To find a crystal with an effective electron mass of 0.155 mₑ, within 0.030 mₑ, among 11 crystals of space group R-3m, the candidates are calculated successively with PBEsol in VASP.

The candidates, together with their band gaps from earlier calculations, are listed below.

| candidate | band gap (eV) |
|---|---|
| Y3In2N5 | 0.8 |
| CaPbS2 | 1.6 |
| Sr2SO | 2.2 |
| Ba2SO | 1.9 |
| K2CaC2O6 | 4.4 |
| SrEu2P2O8 | 0.8 |
| AlCuSe2 | 0.9 |
| LaTlS2 | 1.8 |
| LiSbTe2 | 0.7 |
| SrPb2P2O8 | 3.9 |
| NaInCl4 | 1.7 |

The choice is guided by a trend in earlier results for crystals of space group R-3m: those with a larger band gap mostly show a larger effective electron mass.

1. The first candidate is CaPbS2, for which the effective electron mass comes out as 0.263 mₑ.
2. This result is too high, so a crystal with a smaller band gap is taken next: Y3In2N5, with a band gap of 0.8 eV. It gives 0.307 mₑ.
3. With Y3In2N5, the result moves away from the target, in contrast to what the rule of thumb suggests. Since the band gap is clearly not decisive by itself, the search is continued. Being too high, this value points to a crystal with a smaller band gap. LiSbTe2, with 0.7 eV, is calculated next and gives 0.147 mₑ.

This crystal is therefore the one sought, and the search ends.